Search for the pressure that yields a specified minimum direct gap in CaClF (P4/nmm)

For CaClF (P4/nmm), the pressure is sought at which a minimum direct gap of 8.79 eV is obtained, with a tolerance of 0.02 eV. All runs were carried out with G0W0@PBEsol in VASP. Structural relaxation was carried out with PBEsol before the calculations reported here. The set of settings for which runs are possible is limited to 0, 2, 4 and 6 GPa.

The first calculation, at 0 GPa, gives 8.90 eV. Since the value at the extreme setting used first was too high, the search was continued on the only remaining side, with 4 GPa. A value of 8.68 eV was obtained. The straight line through the two latest values crosses the target at roughly 2.0 GPa. Accordingly, 2 GPa is chosen as the nearest available setting, and 8.79 eV is obtained. This result meets the target within the tolerance. The search was accordingly concluded, three runs having been made in all.